Among 10 crystals that contain sulfur, we look for one whose density comes to 5.63 g/cm³, with a tolerance of 0.20 g/cm³. We compute the density candidate by candidate, using PET-OMat-S+D3(BJ) in UPET 0.3.1.

The table below lists the known mean atomic mass of each candidate.

\begin{tabular}{lrr}
\hline
candidate & structure & mean atomic mass (u) \\
\hline
BiSeS & C2/m & 106.7 \\
GaInS3 & Cc & 56.1 \\
Al4SeS3 & P-3m1 & 35.4 \\
ZnCd6Te6S & Cm & 109.8 \\
HgS & zinc blende & 116.3 \\
In4Cu4Te3SeS4 & P1 & 81.5 \\
Cd4SeS3 & P3m1 & 78.1 \\
SiS2 & Ibam & 30.7 \\
SnSeS & Pmn2\_1 & 76.6 \\
Mg3HgSe2S2 & Cm & 61.9 \\
\hline
\end{tabular}

Earlier results show a trend for crystals that contain sulfur. When their mean atomic mass is higher, their density is mostly higher as well, so I let this guide the choice. We begin the search with BiSeS. Its density comes out as 7.18 g/cm³. With the result above the target, we turn to a lower mean atomic mass. The candidate In4Cu4Te3SeS4 has a mean atomic mass of 81.5 u and gives 5.55 g/cm³. The result falls within the tolerance, so this is the crystal the search is after.